Which of these 12 crystals that contain nitrogen has a density of 4.0 g/cm³, within 0.3 g/cm³? The density is calculated for one candidate at a time with r2SCAN in VASP.

Already known for all candidates is the mean atomic mass, listed below.

```
candidate   structure  mean atomic mass (u)
Al7InN8          P3m1                    26
Hf5C4N           R-3m                    95
YAl4Ga3N8          Cm                    32
Ti3InN          Pm-3m                    54
Ta2MoCN2        P-6m2                    83
In6P5N           P31m                    71
Cd4Si3GeN8         P1                    45
AlIn4P4N          R3m                    62
Hf4Nb2CN5       P-3m1                    82
Hf3Nb2N5         R-3m                    79
Al2GaN3         I-4m2                    28
ZrWN2             P-6                    76
```

In earlier results for crystals that contain nitrogen, the density was mostly higher where the mean atomic mass was higher. This helps decide which candidate to try. For Hf5C4N, the first candidate, the calculation gives 12.9 g/cm³. The result is too high. We move to Cd4Si3GeN8, whose mean atomic mass is lower at 45 u, and get 6.1 g/cm³. That is too high, so next is a crystal with a lower mean atomic mass. This is YAl4Ga3N8, at 32 u, and it gives 4.6 g/cm³. The last result sits above the target. Next comes Al2GaN3, with its lower mean atomic mass of 28 u, and it gives 4.3 g/cm³. Found it after four runs. The search ends.